Using SIESTA at the vdW-DF-C09 level, we looked for a crystal among 8 crystals that contain lead whose maximum zone-centre phonon frequency without LO shift is 204 cm⁻¹, within 20 cm⁻¹, one calculation at a time. The bulk modulus of each candidate is already known from earlier calculations:

| candidate | structure | bulk modulus (GPa) |
|---|---|---|
| HfTiPb2O6 | P4/mmm | 185 |
| Sr2PbO4 | I4/mmm | 102 |
| CdPbSeS | R3m | 64 |
| Ba3Al2Pb2 | Immm | 34 |
| Ag2PbS2 | P-3m1 | 73 |
| TaPb2BiO6 | Pmna | 122 |
| GePb3C2 | Imm2 | 62 |
| AgPb | CsCl type | 70 |

Going by earlier results for crystals that contain lead, candidates with a higher bulk modulus should mostly have a higher maximum zone-centre phonon frequency without LO shift, so the choice is made on that basis.

First up is Ag2PbS2: its maximum zone-centre phonon frequency without LO shift comes out at 259 cm⁻¹. The result is above the target, so we moved to CdPbSeS, whose bulk modulus is lower at 64 GPa. It gives 209 cm⁻¹. That identifies the crystal sought, and no further candidates are needed.